This section searches 12 indium-doped crystals that contain germanium for a substitution energy of 0.4 eV within 0.1 eV. Each candidate is calculated in turn with SevenNet-0 in SevenNet 0.13.0. For each candidate, the distance to the site's neighbours is already known from earlier calculations:

```
candidate  crystal structure                                                             defect  mean distance to neighbours (Å)
Si7Ge                     R3                                         In-doped, cell of 32 atoms                             2.66
SiGe5                   Imm2  In-doped, +1% biaxial strain in the (001) plane, cell of 30 atoms                             2.60
Si2GeN4                   Pm                                         In-doped, cell of 28 atoms                             2.06
Si3GeO8                 Pmmm                                         In-doped, cell of 48 atoms                             2.08
Ni2Ge               P6_3/mmc                                         In-doped, cell of 36 atoms                             2.64
Mg8SiGe3               Pm-3m                                         In-doped, cell of 24 atoms                             2.83
Ge2SiN4                   Pm                                         In-doped, cell of 42 atoms                             2.08
SiGe4Sn5                 R3m                                         In-doped, cell of 30 atoms                             2.78
SiGe             zinc blende                                         In-doped, cell of 32 atoms                             2.58
Si3Ge3N8                 P-6                                         In-doped, cell of 28 atoms                             2.07
GeSn3O8                   P2                                         In-doped, cell of 24 atoms                             2.18
Ge7C                    P3m1                                         In-doped, cell of 32 atoms                             2.17
```

Among indium-doped crystals that contain germanium, a larger distance to the site's neighbours mostly goes with a lower substitution energy, according to earlier results. The search uses this to pick the next candidate.

The first candidate is In-doped Ni2Ge, and its substitution energy comes out as 0.6 eV.

The value exceeds the target, so we move to In-doped Si7Ge, whose distance to the site's neighbours of 2.66 Å is larger. It gives 0.4 eV.

This crystal is the one the search looks for, so it ends here.